At which biaxial strain in the (001) plane does the in-plane stress of MgGeO3 (C2/m) come to −2.742 GPa, within 0.500 GPa? We answer this with MACE-MPA-0 calculations in MACE. We can only run the calculation at -2, -1, +1 and +2 %.

The first run, at +2 %, gives 4.699 GPa. So far the result is too high. We know that more stretching needs more tensile stress, and that points the search toward −1 %. The run with −1 % gave −2.659 GPa. That is within the tolerance, so the search stops here.